Exercise: tuning the band gap of ZnO (zinc blende) through the biaxial strain in the (111) plane

Our target is a band gap of 0.51 eV for ZnO (zinc blende), with a tolerance of 0.01 eV. The quantity to vary is the biaxial strain in the (111) plane. Calculations are done with LDA in CP2K. Only the settings 0, +1, +2 and +3 % are available for the calculations.

Start with a run at 0 %. This gives 0.64 eV. The first setting lies at the end of the range. Its value is too high. So the search continues on the one side that is left, with +2 %. This gives 0.55 eV.

The linear estimate is +2.9 %. Of the available settings, +3 % is nearest. It yields 0.51 eV. The tolerance is met. The search took three runs.